# The strain along [100] under uniaxial stress that gives Al3Ga2InN6 (Cm) a chosen volume per atom

For Al3Ga2InN6 (Cm), the volume per atom depends on strain along [100] under uniaxial stress. The aim is a value of 11.470 Å³, within 0.010 Å³. The calculations are done with PBEsol in Quantum ESPRESSO. The settings at which a calculation may be performed are restricted to -1.5, 0, +1.5 and +3 %.

The first run is at +3 %. It gives 11.646 Å³.

So far the result was too high. It is known that stretching a crystal usually gives it more volume. That pointed to 0 % as the next setting. The run gave 11.477 Å³. This is within the tolerance. The search ends here.